Our task is to find, among 11 crystals that contain platinum, a crystal whose Debye temperature equals 78.29 K within 10.00 K. Calculations with PET-MAD-S 1.6 in UPET are carried out for one candidate at a time. Earlier work has established the volume per atom of all candidates. The values are as follows.

| candidate | volume per atom (Å³) |
|---|---|
| PtSnTe4 (Imma) | 31.6 |
| Zn2Pt (antifluorite) | 17.4 |
| PtBi2 (I4/mmm) | 25.7 |
| Sr2LiPt (R3m) | 32.9 |
| K2PtF4 (P4/mmm) | 18.2 |
| InAuPdPt (Pmm2) | 16.9 |
| PtIrSi2 (Pmn2_1) | 14.6 |
| Pt2PN3 (P2_1) | 11.0 |
| PtSnSe4 (Imma) | 25.8 |
| Cu2AgPt (Pmm2) | 14.1 |
| Cs2PtClF5 (I4mm) | 22.0 |

The choice is guided by a tendency seen in earlier results for crystals that contain platinum: a larger volume per atom mostly goes with a lower Debye temperature.

1. The search starts at Cu2AgPt, whose calculated Debye temperature is 260.90 K.
2. This is too high, so a crystal with a larger volume per atom is taken next: PtBi2, with a volume per atom of 25.7 Å³. It gives 71.98 K.

The result matches the target of 78.29 K within the tolerance, so this is the crystal we were looking for.